# Work function across films with (10-10) faces that contain oxygen: locating a match

Which of 12 films with (10-10) faces that contain oxygen has a work function of 3.15 eV, within 0.09 eV? Candidates are calculated one by one with PBEsol in the unnamed plane-wave code. Earlier calculations give the mean nearest-neighbour distance of each candidate:

| candidate | crystal structure | film | mean nearest-neighbour distance (Å) |
|---|---|---|---|
| Cr2CuAg3O4(10-10) | – | 10 Å, Cu at the surface | 2.013 |
| Y2CO(10-10) | R-3m | 4.0 Å | 2.168 |
| Mn2ZnO6(10-10) | P-31m | 12.4 Å | 1.764 |
| Hf2CO(10-10) | R-3m | 3.7 Å | 2.092 |
| Ti6NO(10-10) | P-31c | 8.9 Å | 2.026 |
| AlAgO2(10-10) | R-3m | 6.7 Å | 1.903 |
| CrAg2O2(10-10) | P-3m1 | 10.1 Å | 2.036 |
| NaCr2Ag3O4(10-10) | – | 10 Å, Na at the surface | 2.033 |
| ZrO(10-10) | P-62m | 7.6 Å | 2.170 |
| CdCoO2(10-10) | R-3m | 4.4 Å | 1.966 |
| MgCdO2(10-10) | R-3m | 4.5 Å | 2.002 |
| Mg3NiO4(10-10) | – | 12 Å, Ni at the surface | 1.946 |

For films with (10-10) faces that contain oxygen, a larger mean nearest-neighbour distance has mostly come with a smaller work function in earlier results, and the choice uses this.

1. The first candidate is MgCdO2(10-10). Its work function comes out as 4.69 eV.
2. The last result is above the target, so the search moves to a larger mean nearest-neighbour distance. Y2CO(10-10), with 2.168 Å, gives 3.19 eV.

The search ends here, after two runs. This crystal is the one sought.